### Matching a target band gap within a set of crystals that contain selenium

Here we search for a band gap of 1.197 eV, within 0.050 eV, among 11 crystals that contain selenium. Candidates are calculated one at a time with LDA+U in VASP 6.6.1. Before these calculations, all structures were relaxed with PBEsol. The following table gives the known mean atomic mass for each candidate.

```
candidate           mean atomic mass (u)
LiInSe2 (I-42d)                     69.9
GaCuSe2 (I-42d)                     72.8
InCuSe2 (I-42d)                     84.1
KInSe2 (I-42d)                      78.0
CaCu2SnSe4 (I-42m)                  75.2
InAgSe2 (I-42d)                     95.2
MnBi2Se4 (C2/m)                    112.7
CdCu2SnSe4 (I-42m)                  84.3
CrAgSeS (R3m)                       67.7
Cu2ZnSnSe4 (I-42m)                  78.4
Cu2HgSnSe4 (I-42m)                  95.3
```

For crystals that contain selenium, a higher mean atomic mass mostly goes with a smaller band gap, according to earlier results. This helps us decide which candidate to try. We start with LiInSe2. Its band gap is 1.511 eV. We need a lower result, which points to a higher mean atomic mass. KInSe2, with 78.0 u, gives 1.210 eV. This lies within the tolerance of the target, so we have found our crystal.